For TaNbAsP (Imm2), the pressure giving a lattice parameter c of 11.3510 Å within 0.0100 Å is searched for, using PBE as implemented in Quantum ESPRESSO. The settings considered here are restricted to 0, 2.5, 5, 7.5 and 10 GPa.

At 7.5 GPa, a value of 11.4080 Å is obtained. It is known that pressure usually shortens the lattice parameters. With the current value too high, the calculation was therefore repeated at 10 GPa, which yielded 11.3463 Å. This lies within the tolerance, and the search was concluded after two runs.